# On the pressure required for a given effective electron mass of C4S3Cl4 (P-1)

This problem asks for the pressure that brings the effective electron mass of C4S3Cl4 (P-1) to 1.399 mₑ, within 0.030 mₑ. Each run is an rVV10 calculation in the unnamed plane-wave code. The settings for which runs can be made are limited to 0, 1.5, 3 and 4.5 GPa. Values between or beyond these cannot be calculated.

A first run is made at 0 GPa. It gives 1.839 mₑ. The first run, at the extreme setting, gave a value that was too high, which leaves only one direction open. The run at 1.5 GPa comes next and yields 1.583 mₑ. Drawing a straight line through the last two points puts the target near 2.6 GPa. The next run is therefore made at 3 GPa, the nearest available setting, and gives 1.381 mₑ. This is within the tolerance, and the search ends here.